This search looks for the shear strain between [001] and [010] that gives Hf4Ti2C3N3 (Pm) a mean nearest-neighbour distance of 2.17 Å, within 0.01 Å. Each run is a calculation with PBE in VASP. Runs were possible at a fixed set of values, namely 0, +2.25, +4.5 and +6.75 %.

At 0 %, the first calculation yields 2.21 Å.

The first result, from an end of the range, was too high. All remaining settings lie on one side of it. The next choice is +4.5 %. That run returns 2.19 Å.

The change went the right way without arriving. So the next run moves on to +6.75 %. It returns 2.17 Å.

This meets the target closely enough, and the search ends.